The hunt through crystals that contain sulfur for a given band gap

Among 12 crystals that contain sulfur, we look for one whose band gap is 1.2 eV, give or take 0.1 eV, using PBE+D3 in SIESTA to calculate one candidate after another.

The following table lists the formation energy of the candidates, known from earlier calculations.

| candidate | structure | formation energy (eV/atom) |
|---|---|---|
| Ba3In2S3O3 | Imm2 | -1.90 |
| Hg8Te2Se3S3 | P3m1 | -0.26 |
| In2SeS | P-6m2 | -0.60 |
| Bi2SO2 | R-3m | -0.79 |
| Ba3Se2S | P-6m2 | -2.24 |
| SbSI | Pnma | -0.59 |
| Cd5SnSe4S2 | P3m1 | -0.58 |
| Sb2TeSeS | R3m | -0.26 |
| In4TeSe2S | P3m1 | -0.52 |
| Na6AsPS8 | P-4 | -1.01 |
| In4TeSeS2 | P3m1 | -0.53 |
| Na3PS4 | P-42_1c | -1.09 |

The search is guided by earlier results for crystals that contain sulfur, in which a higher formation energy usually came with a smaller band gap.

Calculated first, In4TeSeS2 yields a band gap of 0.2 eV. That is too low, so the next candidate should have a lower formation energy: Na3PS4, at -1.09 eV/atom. It gives 2.1 eV. A straight line through the last two results puts the target at a formation energy of about -0.82 eV/atom. Of the crystals left, Bi2SO2 comes nearest, at -0.79 eV/atom, and gives 1.2 eV. The value lies within the tolerance, which makes this crystal the answer to the search.